Calculations with PBEsol+U, performed in SIESTA 5.4.2 for one candidate at a time, are used to find which of 9 crystals of space group R3m has a minimum direct gap of 3.09 eV to within 0.08 eV.

The candidates are listed below together with their mean atomic mass, which is known beforehand.

```json
[
  {"candidate": "HfSi3O8", "mean atomic mass (u)": 32.56},
  {"candidate": "PbTiO3", "mean atomic mass (u)": 60.61},
  {"candidate": "HfTiPb2O6", "mean atomic mass (u)": 73.68},
  {"candidate": "CaTiO3", "mean atomic mass (u)": 27.19},
  {"candidate": "TiSi3O8", "mean atomic mass (u)": 21.68},
  {"candidate": "MgTiO3", "mean atomic mass (u)": 24.03},
  {"candidate": "ZrTiPb2O6", "mean atomic mass (u)": 64.95},
  {"candidate": "Si3SnO8", "mean atomic mass (u)": 27.58},
  {"candidate": "TiSnPb2O6", "mean atomic mass (u)": 67.70}
]
```

Among crystals of space group R3m, a higher mean atomic mass has in earlier results mostly gone with a smaller minimum direct gap, and the selection is guided accordingly. The first candidate is CaTiO3, with a calculated minimum direct gap of 2.88 eV. This is too low, so a crystal with a lower mean atomic mass is taken next. The choice is TiSi3O8, with a mean atomic mass of 21.68 u, and it gives 4.44 eV. As the result exceeds the target, the next candidate should have a higher mean atomic mass. MgTiO3, at 24.03 u, is chosen and yields 3.06 eV. This crystal therefore meets the target of 3.09 eV, and the search concludes after three runs.